Among 10 crystals that contain germanium, I searched for one with an effective hole mass of 2.095 mₑ, within 0.040 mₑ. The calculations used PBEsol in VASP, one candidate per run.

The minimum direct gap of every candidate is already known from earlier calculations. I have listed them below.

| candidate | minimum direct gap (eV) |
|---|---|
| SiGe (I-4m2) | 0.472 |
| Au2GeO2 (C2/c) | 0.910 |
| Rb2Ge2I3Br3 (Cm) | 0.446 |
| Ti3GeO8 (Cm) | 2.606 |
| Li2GeN2 (I4/mmm) | 2.162 |
| Cs2Ge2I3Br3 (Cm) | 0.466 |
| K2Ge2I3Br3 (Cm) | 0.591 |
| Sr6GeCO2 (Imm2) | 0.742 |
| Si2GeSn3N8 (Cm) | 1.130 |
| Si4GePbN8 (F-43m) | 1.945 |

For crystals that contain germanium, earlier results link the two properties. Those with a larger minimum direct gap mostly have a larger effective hole mass. I picked candidates on that basis. I started with Si4GePbN8, which gives 0.822 mₑ. That is too low. So the next candidate has a larger minimum direct gap: Ti3GeO8, at 2.606 eV. It gives 2.122 mₑ. That matches the target of 2.095 mₑ. The search ends with this crystal, after two runs.